The aim is to find the biaxial strain in the (001) plane at which C (diamond) attains a minimum direct gap of 5.5 eV (tolerance 0.1 eV). Calculations with SCC-DFTB in DFTB+ are used to answer this. Only the settings 0, +1.2, +2.4 and +3.6 % are accessible to the calculations.

At 0 %, the initial calculation yields 6.9 eV. An extreme setting was used for the first run, and the resulting value exceeded the target. The remaining settings all lie on one side of it. Of these, +2.4 % came next and gave 5.9 eV. From the last two runs, a linear estimate puts the target at approximately +3.4 %. The nearest setting that can be used is +3.6 %, which gives 5.5 eV. The value is sufficiently close to the target of 5.5 eV, and the search is complete after three runs.